Among 8 point defects in crystals that contain arsenic, one with a defect formation energy of 2.1 eV ± 0.1 eV is to be found. PBEsol calculations in VASP 6.6.1 are made for one candidate at a time. The maximum shift of a host atom of each candidate, known from earlier calculations, is listed in the table below.

| candidate | crystal structure | defect | max. shift of a host atom (Å) |
|---|---|---|---|
| Al4SbAs3 | P3m1 | Al vacancy (site 1 of 4), cell of 31 atoms | 0.178 |
| Re3As2S3 | P-62m | S-on-Re antisite, cell of 24 atoms | 0.138 |
| GaInAsP | I2_12_12_1 | Ga vacancy, cell of 31 atoms | 0.393 |
| In4AsP3 | Amm2 | In vacancy (next to 1 As and 3 P), cell of 31 atoms | 0.569 |
| Ga3In2Sb2As3 | R3m | Ga-on-Sb antisite (next to 3 Ga and 1 In), cell of 30 atoms | 0.173 |
| AlGa2As2P | Pm | As-on-Ga antisite (site 3 of 4), cell of 24 atoms | 0.132 |
| GaAlAs2 | Cm | Al-on-Ga antisite (site 2 of 4), cell of 32 atoms | 0.006 |
| BaNiRuAs2 | I-4m2 | Ba vacancy, cell of 24 atoms | 0.174 |

Among point defects in crystals that contain arsenic, a larger maximum shift of a host atom has mostly been found together with a higher defect formation energy in earlier results. The choice of the next candidate was guided by this. The search is started with the Al-on-Ga antisite in GaAlAs2. Its defect formation energy is found to be -0.2 eV. Too low a value is found, so the search moves to a larger maximum shift of a host atom. For the Al vacancy in Al4SbAs3, with 0.178 Å, 3.3 eV is obtained. The linear estimate from the last two results is a maximum shift of a host atom of about 0.119 Å. The remaining candidate nearest to that is the As-on-Ga antisite in AlGa2As2P, at 0.132 Å, and it gave 2.1 eV. The search is complete at this point. The crystal sought is this one, found after three runs.